Here the question is which of 10 crystals of space group P4/mmm reaches a maximum zone-centre phonon frequency without LO shift of 261 cm⁻¹, give or take 20 cm⁻¹. The maximum zone-centre phonon frequency without LO shift is computed for one candidate at a time, with r2SCAN in the unnamed code.

For each candidate, the mean nearest-neighbour distance is available from earlier calculations:

```
candidate	mean nearest-neighbour distance (Å)
Eu2TeS	3.128
ScAl2GaSb4	2.869
TaNb2WC4	2.222
Al2NiRu	2.539
ZrHfO4	2.194
Ba2ScSbO6	2.184
ZrHfPb2O6	2.240
In2TeSe	3.025
NbCo2Rh	2.611
Gd4BiSbC4	2.606
```

The choice is guided by earlier results for crystals of space group P4/mmm, in which a larger mean nearest-neighbour distance mostly goes with a lower maximum zone-centre phonon frequency without LO shift.

The first candidate is TaNb2WC4, and its maximum zone-centre phonon frequency without LO shift comes out as 605 cm⁻¹. Since the result is above the target, the next candidate should have a larger mean nearest-neighbour distance. We choose Gd4BiSbC4 (2.606 Å), which gives 535 cm⁻¹. The value is too high. In2TeSe, whose mean nearest-neighbour distance is larger at 3.025 Å, comes next and gives 135 cm⁻¹. From a straight line through the two most recent results, the target corresponds to a mean nearest-neighbour distance of about 2.893 Å. The closest remaining crystal is ScAl2GaSb4 (2.869 Å), with a result of 242 cm⁻¹. The result is within the tolerance, so this is the crystal we were looking for.